At what biaxial strain in the (0001) plane does the in-plane stress of MgZnO2 (P-6m2) reach 4.85 GPa, to within 0.60 GPa? This question is addressed here by calculations with rigid-ion Morse in LAMMPS. The set of settings at which calculations were possible is limited to -2, -1, +1 and +2 %.

At +1 %, the initial run yields 2.62 GPa. Given that the present result is too low, and given that more stretching needs more tensile stress, the appropriate next setting is +2 %. It gives 4.84 GPa. This value meets the target of 4.85 GPa within the tolerance, so no further runs are required.